Among 12 crystals that contain chlorine, the one with an electronic permittivity of 3.89, within 0.06, is sought. The electronic permittivity is calculated for one candidate at a time with r2SCAN in the unnamed plane-wave code. The candidates are listed below together with their band gap, taken from earlier calculations.

| candidate | structure | band gap (eV) |
|---|---|---|
| Li2BrCl | P4/mmm | 6.4 |
| Cs2Sn2Br5Cl | Pmc2_1 | 2.8 |
| Cs2AgSbCl6 | Fm-3m | 1.6 |
| Rb2SnCl6 | Fm-3m | 3.0 |
| Ag4Br3Cl | P-43m | 1.6 |
| Ba4I2BrClF4 | I4mm | 5.0 |
| TlCl | rock salt | 2.7 |
| Ag4BrCl3 | P-43m | 1.6 |
| Mg4ClF7 | Pm | 5.1 |
| Cd3Cl4F2 | I4/mmm | 3.2 |
| Li5NCl2 | R-3m | 2.6 |
| KAg2Cl3 | Immm | 2.2 |

Candidates were chosen with reference to earlier results for crystals that contain chlorine, which show that a larger band gap mostly goes with a lower electronic permittivity. The first candidate is Li2BrCl, for which an electronic permittivity of 3.02 is obtained. As the value falls short of the target, a candidate with a smaller band gap is chosen, namely Ba4I2BrClF4 (5.0 eV), which yields 3.14. With the result below the target, Cd3Cl4F2 is selected next for its smaller band gap of 3.2 eV. This yields 2.66. For Cd3Cl4F2, the deviation from the target increased rather than decreased, indicating that the band gap does not fully account for the result. The search proceeds nonetheless. Since the value is too low, the search moves to a smaller band gap. For Ag4Br3Cl, with 1.6 eV, 3.87 is obtained. This crystal is thus the one sought, and no further candidates were calculated. In total, four runs were made.